Runs with PBEsol in the unnamed plane-wave code are used to find the share of Si replaced by Zn at which TiNbSi4 (F222) reaches a lattice parameter a of 4.8562 Å. A deviation of up to 0.0040 Å is accepted. The runs are limited to 0, 4.17, 6.25 and 25 %.

The search begins with a run at 0 %, which gives 4.7832 Å. The first run at an extreme setting gave a value that was too low. This leaves settings on one side only. We therefore try 6.25 %. The result is 4.8116 Å. A linear estimate from the last two runs points to about 16.1 %. We run at 25 %, the closest setting available. The result is 4.8563 Å. This is close enough to the target of 4.8562 Å. The search is complete.